The aim of this part is to find the biaxial strain in the (0001) plane at which the volume per atom of BePdF6 (R-3) reaches 10.279 Å³, to within 0.030 Å³, using PBE calculations in VASP 6.6.1. Only the settings -3.6, -2.4, -1.2 and 0 % were available for the runs.

At 0 %, the first calculation gives 10.645 Å³. It is known that stretching a crystal usually gives it more volume. As the current value was too high, this pointed towards −1.2 %, and that run returned 10.470 Å³. Drawing a straight line through the last two results, the target would be reached at about −2.5 %. The closest setting available is −2.4 %, and it gives 10.297 Å³. This value is sufficiently close to the target, and so no further runs were needed.

The table below lists all of the runs described above, in the order in which they were carried out.

```
strain (%)	volume per atom (Å³)
0	10.645
-1.2	10.470
-2.4	10.297
```